Goal: a volume per atom of 10.416 Å³ (within 0.030 Å³) for Zr4GeO10 (I4/mmm), to be reached by adjusting the pressure. All runs used PBEsol in VASP 6.6.1. Runs were possible only at 0, 4, 8, 12 and 16 GPa.

First run at 8 GPa: 10.243 Å³. The value so far was too low. Since pressure lowers the volume per atom, the next run used 4 GPa, on the side this pointed to, and gave 10.397 Å³. The result lay within the tolerance, so the search stopped there.